# Pressure required for a target lattice parameter a in Cr5Te8 (P-3m1)

To find at which pressure the lattice parameter a of Cr5Te8 (P-3m1) comes to 7.7902 Å, within 0.0040 Å, we ran calculations with MACE-MPA-0 in MACE. Runs are possible at 0, 0.5, 1 and 2 GPa and at no other setting.

At 0 GPa, the first calculation gives 7.8802 Å. So far the result is too high. It is known that pressure usually shortens the lattice parameters, and this points to 1 GPa as the next setting. That run gives 7.8351 Å. From the last two runs, a linear estimate places the target near 2.00 GPa. The run at 2 GPa, the nearest available setting, gives 7.7917 Å. The value falls within the tolerance of the target, which completes the search in three runs.